Among 13 crystals that contain carbon, we seek one whose longitudinal speed of sound equals 5.282 km/s within 0.100 km/s, evaluating the candidates one after another with PET-MAD-S 1.6 in UPET 0.3.1.

The mean atomic mass is already known for every candidate and is listed in the table below.

| candidate | structure | mean atomic mass (u) |
|---|---|---|
| Cr2CO | P-6m2 | 33.00 |
| WMoSiC | Pmm2 | 79.97 |
| TaNb2CN2 | P-6m2 | 67.80 |
| ZrNb2CN2 | I4/mmm | 52.84 |
| Si3Ge2PbC2 | Cmm2 | 57.59 |
| MgZn2C3N6 | C2/m | 22.93 |
| ZrNbRuC | P-6m2 | 74.30 |
| Ti2VCN2 | I4/mmm | 31.12 |
| Ti2Nb2C3N | I4/mmm | 41.45 |
| ZrV5CN5 | P3m1 | 35.66 |
| Si4Ge4SnC | Cm | 53.36 |
| Si4GeSnPbC5 | Pm | 47.58 |
| Ta3Al2C5 | C2/m | 65.69 |

Among crystals that contain carbon, a higher mean atomic mass has mostly gone with a lower longitudinal speed of sound in earlier results, which helped direct the search.

Starting with Si4Ge4SnC, the calculated longitudinal speed of sound is 5.951 km/s.

This is too high, so a crystal with a higher mean atomic mass comes next: Si3Ge2PbC2, whose mean atomic mass is 57.59 u. It gives 5.306 km/s.

This crystal therefore meets the target of 5.282 km/s, which completes the search after two runs.